Which of these 14 crystals that contain strontium has a maximum zone-centre phonon frequency without LO shift of 257 cm⁻¹, within 40 cm⁻¹? To answer that, the candidates were calculated one at a time with rev-vdW-DF2 in CP2K 2026.2.

The mean atomic mass of every candidate was known beforehand. Here it is:

| candidate | structure | mean atomic mass (u) |
|---|---|---|
| SrP2C | R-3m | 40.39 |
| SrSe | rock salt | 83.30 |
| SrAl2Te4 | I422 | 93.14 |
| SrTiO3 | cubic perovskite | 36.70 |
| SrSnO3 | cubic perovskite | 50.87 |
| SrFe2As2 | I4/mmm | 69.83 |
| SrHfO3 | cubic perovskite | 62.82 |
| CsSr4 | R-3m | 96.68 |
| SrCaAsI | Pmm2 | 82.38 |
| Sr2ZnP2 | I4/mmm | 60.51 |
| SrZrO3 | cubic perovskite | 45.37 |
| Sr2Bi2Se5 | P-3m1 | 109.78 |
| SrAs2C | R-3m | 62.37 |
| SrSnS3 | R3m | 60.50 |

For crystals that contain strontium, earlier results suggest a trend: the mean atomic mass and the maximum zone-centre phonon frequency without LO shift tend to move in opposite directions, so those with a higher mean atomic mass mostly have a lower maximum zone-centre phonon frequency without LO shift. This guides which one to pick.

I started with CsSr4, which gives 92 cm⁻¹.

The value is too low. Going to a lower mean atomic mass leads to SrSe at 83.30 u, which gives 134 cm⁻¹.

The last two results, joined by a straight line, reach the target at a mean atomic mass near 44.12 u. SrZrO3 is the nearest remaining candidate, at 45.37 u, and comes out at 539 cm⁻¹.

A linear estimate from the last two runs gives a mean atomic mass of roughly 71.78 u. The nearest crystal still available is SrFe2As2 (69.83 u), with a result of 315 cm⁻¹.

Drawing a straight line through the last two points, the target should lie near a mean atomic mass of 76.16 u. The closest remaining candidate is SrCaAsI at 82.38 u, which gives 237 cm⁻¹.

This is close enough to the target of 257 cm⁻¹, so the search ends here, after five runs.